## Matching a desired effective electron mass within crystals of space group Cc

From a pool of 10 crystals of space group Cc, one candidate at a time is calculated with GLLB-SC in GPAW, with the goal of finding an effective electron mass of 0.43 mₑ to within 0.01 mₑ. The crystal structures had previously been relaxed with PBE. The candidates are listed below together with their band gap, as obtained in earlier calculations.

```
candidate  band gap (eV)
Ge2SnN4            1.682
GaSbSe3            2.085
BiSbSe3            1.490
Si2PbN4            1.718
BaSbCl             0.722
ZnSnAsP            0.636
Ga2Se3             2.007
SiGeN2O            5.957
BaPI               1.073
GeSeS              3.325
```

For crystals of space group Cc, earlier data suggest that the effective electron mass is mostly larger where the band gap is larger, which is used to direct the search. We begin with Ge2SnN4, for which the effective electron mass is 0.16 mₑ. The result is below the target, so GeSeS, with a larger band gap of 3.325 eV, is calculated next and gives 0.43 mₑ. GeSeS meets the target with 0.43 mₑ, after two runs.